We want to know at which pressure the volume per atom of H4C4NO (C2/c) comes to 8.3 Å³, allowing a deviation of 0.1 Å³. Calculations with r2SCAN+D4 in VASP give the answer. Keep in mind that the settings are fixed in advance. Only 0, 1.5, 3 and 4.5 GPa can be used.

As a starting point, we take 0 GPa. The result is 8.9 Å³.

We know that pressure lowers the volume per atom. With the current value too high, this points to 1.5 GPa as the next setting, which gives 8.2 Å³.

With this result close enough to 8.3 Å³, the search ends after two runs.